Here the question is which of 9 crystals that contain arsenic gives a minimum direct gap of 2.48 eV. A deviation of 0.07 eV is allowed. The minimum direct gap is calculated candidate by candidate, using r2SCAN in GPAW. The table below shows the known mean atomic mass of each candidate.

```
candidate            mean atomic mass (u)
Al4GaInAs6 (C222)                      62
Ga2CdSnAs4 (I-42m)                     84
AlInSbAs (Pmm2)                        85
Al3CuAs2Te2 (P-4m2)                    69
Al4SbAs2P (I-4)                        51
Al2In4Sb3As3 (Cm)                      92
Al2GaAs3 (Imm2)                        58
AlIn2AsN4 (Pm)                         48
VZnAsO6 (Cm)                           32
```

Among crystals that contain arsenic, a higher mean atomic mass mostly goes with a smaller minimum direct gap. Earlier results show this. We use it to pick the next candidate. The first calculation is for Al2GaAs3. It gives a minimum direct gap of 1.99 eV. Too low. The next candidate needs a lower mean atomic mass. That is Al4SbAs2P, at 51 u. Its result is 1.47 eV. Al4SbAs2P shows the limits of the guide. Its result is further from the target. The mean atomic mass does not explain everything. The search goes on. To bring the value up toward the target, we try VZnAsO6, with a lower mean atomic mass of 32 u. The result is 2.45 eV. That is close enough to 2.48 eV. So this crystal is the answer. It took three runs.